A target ionisation energy among films that contain fluorine

The aim is to find, among 12 films that contain fluorine, a crystal whose ionisation energy is 3.5 eV within 0.3 eV. Each candidate is calculated in turn with HSE06@PBE in GPAW. Geometries come from a prior relaxation with PBEsol. The following values of band gap for the candidates come from earlier calculations.

| candidate | crystal structure | film | band gap (eV) |
|---|---|---|---|
| Zr3Si3Br2N6F4(010) | – | 7 Å, Br at the surface | 4.291 |
| Cs2InAgF6(110) | Fm-3m | 12.7 Å | 4.139 |
| SrCdSbF(100) | P4/nmm | 8.9 Å | 1.040 |
| MgF2(110) | rutile | 9.8 Å | 8.125 |
| Si3GeF(010) | – | 13 Å, H-capped, F at the surface | 1.061 |
| RbF(001) | rock salt | 8.4 Å | 6.793 |
| Li2PtF6(001) | P4_2/mnm | 18.3 Å | 4.601 |
| CaPbF4(010) | P2_1/m | 3.8 Å | 6.485 |
| SrZnNF(100) | P4/nmm | 3.7 Å | 1.995 |
| KLuF4(11-20) | R-3m | 7.7 Å | 8.844 |
| ZrNF(001) | P2_1/c | 5.3 Å | 2.322 |
| NaF(001) | rock salt | 11.6 Å | 7.756 |

The choice rests on earlier results for films that contain fluorine, in which a larger band gap mostly comes with a higher ionisation energy.

The first candidate is RbF(001), and its ionisation energy comes out as 7.5 eV.

That lies above the target. Choosing a smaller band gap leads to SrZnNF(100), at 1.995 eV, which gives 4.0 eV.

A linear estimate puts the target near a band gap of 1.310 eV, so Si3GeF(010), the nearest remaining at 1.061 eV, comes next. The result is 7.2 eV.

Contrary to the rule of thumb, Si3GeF(010) lands further from the target. Band gap alone does not decide the outcome, and the search continues. Since the value is too high, SrCdSbF(100) follows, with its smaller band gap of 1.040 eV. The result is 3.3 eV.

This crystal is the one that was looked for, so the search ends here.